## Finding a given maximum zone-centre phonon frequency without LO shift among crystals of space group R-3m

Goal: a maximum zone-centre phonon frequency without LO shift of 173 cm⁻¹, within 20 cm⁻¹, among 10 crystals of space group R-3m. Method MACE-MPA-0+D3(BJ), program MACE 0.3.16, one crystal per run.

Known values of bulk modulus from previous calculations, per candidate:

```
candidate    bulk modulus (GPa)
ZrHf3O8                  254.23
Bi2Te3                    40.00
Sc2Se3                    33.63
YSc2In2N5                176.08
Cu3AgO2                   91.03
TaAgN2                   174.99
NaLaTe2                   28.31
Pb4BiSb3O14              130.49
Al2AsCNO                 172.48
LiInS2                    65.95
```

Previous results for crystals of space group R-3m: higher bulk modulus, mostly higher maximum zone-centre phonon frequency without LO shift. Used to order the candidates. Run 1, Pb4BiSb3O14: maximum zone-centre phonon frequency without LO shift 606 cm⁻¹. Too high, so the search moves to a lower bulk modulus. NaLaTe2, with 28.31 GPa, gives 163 cm⁻¹. This is the crystal sought. Search closed.